Solution sheet: minimum direct gap of crystals that contain aluminium

Which of 12 crystals that contain aluminium has a minimum direct gap of 0.82 eV, within 0.10 eV? The minimum direct gap is calculated for one candidate at a time, with WC in SIESTA 5.4.2. The geometries used here were relaxed with another method, PBE. The candidates and their known mean atomic mass are listed here.

\begin{tabular}{lrr}
\hline
candidate & structure & mean atomic mass (u) \\
\hline
AlIn2N3 & P-3m1 & 49.77 \\
Al2Ga2AsP3 & Cm & 45.16 \\
AlGa2N3 & P-3m1 & 34.74 \\
ZnAlInO4 & R3m & 38.74 \\
Al3GaO6 & R3 & 24.67 \\
Al2GaPN2 & P2\_1 & 30.45 \\
AlIn5N6 & P31m & 57.09 \\
LaAl2BiO6 & R32 & 49.78 \\
LaLuAl2O6 & R32 & 46.38 \\
AlGaIn2N4 & Pm & 47.80 \\
AlInAsP & P-4m2 & 61.92 \\
LaAlO3 & I4/mcm & 42.78 \\
\hline
\end{tabular}

For crystals that contain aluminium, those with a higher mean atomic mass mostly have a smaller minimum direct gap. This guides the choice.

1. First candidate: Al2Ga2AsP3. Result: 1.21 eV.
2. Too high. Next is AlGaIn2N4, whose mean atomic mass is higher (47.80 u). The result is 0.83 eV.

The result meets 0.82 eV. This is the crystal we sought, found after two runs.